Which of 12 crystals of space group P4/mmm that contain ruthenium has a maximum zone-centre phonon frequency without LO shift of 303.2 cm⁻¹, within 20.0 cm⁻¹? We calculate the maximum zone-centre phonon frequency without LO shift for one candidate at a time with SevenNet-l3i5 in SevenNet 0.13.0. For each candidate, the mean nearest-neighbour distance is known from earlier calculations. The table shows these values.

```
candidate  mean nearest-neighbour distance (Å)
Ni3RuSi8                                 2.352
NiPtRu2                                  2.661
Sr2NbRuO6                                2.149
NbAlRu2                                  2.662
Ba2NbRuO6                                2.188
HfRuPb2O6                                2.179
V2MnRu                                   2.540
Sr2RuBiO6                                2.199
Ca2NbRuO6                                2.118
Al2CoRu                                  2.532
Ti2CuRu                                  2.673
RbLaRu2O6                                2.150
```

Among crystals of space group P4/mmm that contain ruthenium, a larger mean nearest-neighbour distance mostly goes with a lower maximum zone-centre phonon frequency without LO shift. Earlier results show this, and the search uses it. We start with NiPtRu2. It gives 200.5 cm⁻¹. This falls short. The next candidate, V2MnRu, has a smaller mean nearest-neighbour distance of 2.540 Å. Its result is 308.2 cm⁻¹. This crystal is the match. The search took two runs.